Search for a given Young's modulus among crystals that contain germanium

The question addressed here is which of 13 crystals that contain germanium has a Young's modulus of 515.4 GPa, within 10.0 GPa. The Young's modulus is calculated for one candidate at a time with PET-OMAD-S in UPET 0.3.1. The table below lists the mean nearest-neighbour distance of every candidate, taken from earlier calculations.

\begin{tabular}{lrr}
\hline
candidate & structure & mean nearest-neighbour distance (Å) \\
\hline
GeSn4Te5 & I4 & 2.9913 \\
Ge2B13 & R-3m & 1.7986 \\
GeC3 & P-4m2 & 1.7170 \\
Si7GeSn4 & Pm & 2.4305 \\
ZrHfTi2Si4Ge4 & C222 & 2.6292 \\
WGeO4 & I4\_1md & 1.9638 \\
TiTaSi2Ge2 & F222 & 2.5686 \\
SiGe4SnC6 & Cm & 1.9565 \\
Si2Ge & P-3m1 & 2.3665 \\
Ge5As3 & Pm-3m & 2.6711 \\
ZnCu6Ge & P-6m2 & 2.5550 \\
PdSiGe & P31m & 2.4637 \\
GePbTeSe & R3m & 2.9181 \\
\hline
\end{tabular}

For crystals that contain germanium, the Young's modulus has been found in most cases to decrease as the mean nearest-neighbour distance increases, which informs the selection of the next candidate.

The search begins with GePbTeSe, for which the calculation gives 57.4 GPa. As the result is too low, Ge2B13 is chosen next, its mean nearest-neighbour distance of 1.7986 Å being smaller. It produces 218.0 GPa. The value lies below the target. The next candidate is therefore GeC3, with a smaller mean nearest-neighbour distance of 1.7170 Å, and its calculation yields 520.9 GPa. This crystal thus satisfies the condition of the search, which ends here.